We screened 12 crystals that contain fluorine for a bulk modulus of 24.99 GPa, within 3.00 GPa, by calculating one candidate at a time with MACE-MPA-0 in MACE. The following table lists the candidates together with their mean nearest-neighbour distance, taken from earlier calculations.

| candidate | structure | mean nearest-neighbour distance (Å) |
|---|---|---|
| HgF2 | fluorite | 2.46 |
| Zn3CoF8 | C2/m | 2.06 |
| MgMn3F8 | Immm | 2.09 |
| NaMnF3 | cubic perovskite | 2.28 |
| RbF | P6_3/mmc | 2.74 |
| Mg3FeF8 | Cmmm | 2.02 |
| K2PdF4 | I4/mmm | 2.29 |
| Na4Cl3F | Pm-3m | 2.78 |
| ZrCoF6 | Fm-3m | 2.04 |
| MgZn3F8 | Immm | 2.04 |
| NiF2 | rutile | 2.02 |
| CoNiF4 | Cmmm | 2.04 |

The selection relied on a trend observed earlier for crystals that contain fluorine: where the mean nearest-neighbour distance was larger, the bulk modulus was mostly lower.

We began with Zn3CoF8, which gave 97.41 GPa.

The value lay above the target, and the search moved to a larger mean nearest-neighbour distance. The candidate Na4Cl3F, with a mean nearest-neighbour distance of 2.78 Å, gave 23.57 GPa.

The search among crystals ended here, as this candidate matched the target within the tolerance.